This search looks among 11 crystals that contain cadmium for a band gap of 3.2 eV, within 0.2 eV, calculating one candidate at a time with PBE0@PBE in GPAW. Structures used here come from an earlier relaxation with r2SCAN.

For every candidate, the mean atomic mass is known in advance:

| candidate | structure | mean atomic mass (u) |
|---|---|---|
| Mg2Cd4Te5S | Cm | 97.36 |
| K2CdSe2O6 | R-3m | 40.41 |
| CdZnS2 | Cm | 60.48 |
| Rb2CdSe2O6 | R-3m | 48.84 |
| Zn2Cd4Te5Se | Pmm2 | 108.11 |
| Zn3Cd3Te4Se2 | Pm | 100.14 |
| CdAl2O4 | spinel | 32.91 |
| CaZn6CdS8 | P-42m | 50.08 |
| Cd4TeSeS2 | Pm | 90.04 |
| CdPbSe2 | P-4m2 | 119.39 |
| MgCd4HgSeS5 | Cm | 76.15 |

Guiding the choice here is a trend from earlier results for crystals that contain cadmium, in which a higher mean atomic mass mostly comes with a smaller band gap.

Starting with CdAl2O4, the band gap comes out as 5.1 eV.

Since the result is too high, CdZnS2 is chosen for its higher mean atomic mass (60.48 u). It gives 3.2 eV.

This meets the target: CdZnS2 gives 3.2 eV, after two runs.